**Finding the share of Ga replaced by In that gives Ga3AsP2 (Cc) a chosen longitudinal speed of sound**

This search looks for the share of Ga replaced by In that gives Ga3AsP2 (Cc) a longitudinal speed of sound of 5.156 km/s ± 0.030 km/s. The runs are made with PBEsol in the unnamed plane-wave code. Runs are possible only at 33.3, 66.7, 83.3 and 100 %.

A first calculation at 83.3 % yields 4.652 km/s. The value is too low. A single run gives no direction, so the next try is at 100 %. The result is 4.516 km/s. A linear estimate from the last two runs puts the target at about 21 %. The closest setting on offer is 33.3 %. It gives 5.173 km/s. This is within the tolerance. The search ends.

The runs, in the order in which they were made, are as follows.

```
share replaced (%)  longitudinal speed of sound (km/s)
83.3                                             4.652
100                                              4.516
33.3                                             5.173
```